Which of 9 gallium-doped crystals has a substitution energy of 2.992 eV, within 0.100 eV? The substitution energy is calculated with SevenNet-l3i5+D3(BJ) in SevenNet 0.13.0, one candidate at a time.

The table below lists the distance to the site's neighbours of every candidate, taken from earlier calculations.

```
candidate	crystal structure	defect	mean distance to neighbours (Å)
Ge2SiN4	I-42d	Ga-doped, cell of 28 atoms	1.921
Be4TeO7	F-43m	Ga-doped, cell of 48 atoms	1.806
AlInBi2	P-4m2	Ga-doped, cell of 32 atoms	2.752
ScInO3	R3c	Ga-doped, cell of 40 atoms	2.077
TiSnS4	P3m1	Ga-doped, cell of 24 atoms	2.464
ZnCd2Te3	P3m1	Ga-doped, cell of 24 atoms	2.718
ZnCN2	I-42d	Ga-doped, cell of 32 atoms	1.761
Cd3SeS2	P3m1	Ga-doped, cell of 36 atoms	2.447
SnSe2	CdI2 type	Ga-doped, cell of 27 atoms	2.631
```

The choice is guided by earlier results for gallium-doped crystals, in which a larger distance to the site's neighbours mostly comes with a lower substitution energy.

First, Ga-doped AlInBi2 is calculated. The result is -0.162 eV. To bring the value up, we pick a crystal whose distance to the site's neighbours is smaller: Ga-doped Ge2SiN4, at 1.921 Å. The result is 0.383 eV. The result is below the target. We therefore turn to a crystal with a smaller distance to the site's neighbours, namely Ga-doped ZnCN2 (1.761 Å), and obtain 3.275 eV. From a straight line through the two latest results, we expect the target near a distance to the site's neighbours of 1.777 Å. The nearest remaining candidate is Ga-doped Be4TeO7, with 1.806 Å, which gives 1.994 eV. The search therefore ends without a match. Taken together, the results so far and the rule that guided the search place the distance to the site's neighbours of the wanted crystal between 1.761 Å and 1.806 Å, yet none of the untried candidates falls in that range. The nearest value came from Ga-doped ZnCN2, at 3.275 eV. This conclusion rests on four runs.